Selecting among films that contain tantalum by surface energy

This section records a search among 13 films that contain tantalum for one with a surface energy of 2.8 J/m², with a tolerance of 0.1 J/m². Candidates are calculated one after another with PBE using Quantum ESPRESSO.

Previous calculations give the mean nearest-neighbour distance for each of the candidates. These values are set out in the table that follows.

```
candidate         crystal structure   film  mean nearest-neighbour distance (Å)
Ta3CN2(010)                    Amm2  9.2 Å                                2.053
TaNbP2(010)                      Cm  5.0 Å                                2.459
TaMoN2(10-10)                 P-3m1  7.5 Å                                2.136
TaNbO5(010)                      Cm  9.6 Å                                1.881
TaNbC2(11-20)                 P-6m2  7.6 Å                                2.143
TaAl(11-20)                    R-3m  5.8 Å                                2.747
LuTaO4(010)                      Pc  5.1 Å                                1.953
TaC(11-20)                 P6_3/mmc  3.7 Å                                2.043
TaMo4(010)                     Fmmm  6.8 Å                                2.705
HfTaO4(11-20)                  R-3m  7.1 Å                                2.014
Ba2TaBiO6(010)                 C2/m  6.1 Å                                2.115
Na2TaNbO6(11-20)                R-3  8.3 Å                                2.001
Ta2W2Mo(110)                   I4mm  6.8 Å                                2.711
```

The choice is guided by earlier results for films that contain tantalum: within that group, those with a larger mean nearest-neighbour distance mostly show a higher surface energy. The first calculation, for TaC(11-20), yields 2.2 J/m². That falls short, so the next candidate is TaMoN2(10-10), with a larger mean nearest-neighbour distance of 2.136 Å. The calculation gives 2.0 J/m². The result for TaMoN2(10-10) moved away from the target, against the rule of thumb, so mean nearest-neighbour distance is not all that counts. The search continues. Since the result falls short of the target, TaNbP2(010) is chosen next for its larger mean nearest-neighbour distance of 2.459 Å. Its value is 2.7 J/m². The target is reached with TaNbP2(010), at 2.7 J/m².